## Determining the biaxial strain in the (100) plane needed for a given mean nearest-neighbour distance of Al4GaSb5 (Imm2)

Here the aim is to adjust the biaxial strain in the (100) plane until the mean nearest-neighbour distance of Al4GaSb5 (Imm2) comes within 0.002 Å of 2.650 Å. Each run is a calculation with PBEsol in Quantum ESPRESSO. In the present case, a calculation can be run at -0.75, 0, +0.75 and +1.5 % only.

At −0.75 %, the calculated value is 2.645 Å.

Our result is too low, and we use what is known to decide the next step. As stretching a crystal usually moves its atoms apart, the appropriate setting is +0.75 %. With it we obtain 2.664 Å.

The target lies between the results at −0.75 % and +0.75 %, so we next try 0 %, which lies between them. It gives 2.657 Å.

The results for −0.75 % and 0 % bracket the target of 2.650 Å, and there is no setting between them. Neither result lies within the tolerance. The best we can report is −0.75 %, which gives 2.645 Å, together with a linear estimate of about −0.44 % for the setting that would meet the target.